**SnO2 (rutile): pressure required for a target lattice parameter a**

The task is to find the pressure that brings the lattice parameter a of SnO2 (rutile) to 4.770 Å, within 0.003 Å, with PBEsol calculations in SIESTA. Runs could be performed at 0, 1.5, 3 and 6 GPa and at no other settings.

A first calculation at 0 GPa gives 4.805 Å. It is known that pressure usually shortens the lattice parameters. As the current value is too high, the next run uses 1.5 GPa and gives 4.788 Å.

Drawn through the last two runs, a straight line meets the target at about 3.1 GPa. The next run is at 3 GPa, the nearest setting, and gives 4.771 Å. With this value inside the tolerance, no further runs are needed.